### Selection among crystals of space group P-42_1m by elastic constant C44

The target is an elastic constant C44 of 132.9 GPa, within 2.0 GPa. The candidates are 8 crystals of space group P-42_1m. One candidate at a time is calculated with r2SCAN in the unnamed plane-wave code. Earlier calculations give the volume per atom of each candidate. The table lists these values.

```
candidate   volume per atom (Å³)
HfSnO4                    12.356
GeSnO4                    10.655
La2Si3N4O3                12.964
TiRuO4                    10.433
AlGaTeO6                   9.989
Lu2Si3N4O3                11.425
HfGeO4                    10.905
SnSiO4                     9.814
```

This search draws on earlier results for crystals of space group P-42_1m. In those, the elastic constant C44 was mostly lower when the volume per atom was larger. The next candidate is chosen accordingly. The search starts with HfSnO4. The result is 104.5 GPa. A result that is too low calls for a smaller volume per atom. The candidate HfGeO4 has 10.905 Å³. It yields 123.3 GPa. The linear estimate from the last two results is a volume per atom of roughly 10.164 Å³. AlGaTeO6, with 9.989 Å³, is the closest of those left, and its result is 133.9 GPa. This is the crystal sought. The search stops after three runs.